The biaxial strain in the (0001) plane needed for a given maximum zone-centre phonon frequency without LO shift of GaS (P6_3/mmc)

The aim is to find the biaxial strain in the (0001) plane that brings the maximum zone-centre phonon frequency without LO shift of GaS (P6_3/mmc) to 358 cm⁻¹, to within 2 cm⁻¹. Each run is a calculation with r2SCAN+D3(BJ) in the unnamed plane-wave code. Calculations are available only at -1.5, 0, +1.5 and +3 %.

The calculation at -1.5 %, the first in the series, gives 377 cm⁻¹. At the first setting, which lies at the edge of the range, the value was too high. The search continues on the only side left, with +1.5 %, and the result is 357 cm⁻¹. The target is reached within the tolerance, and the search finishes here. By interpolation between the runs, the setting for exactly 358 cm⁻¹ is about +1.35 %.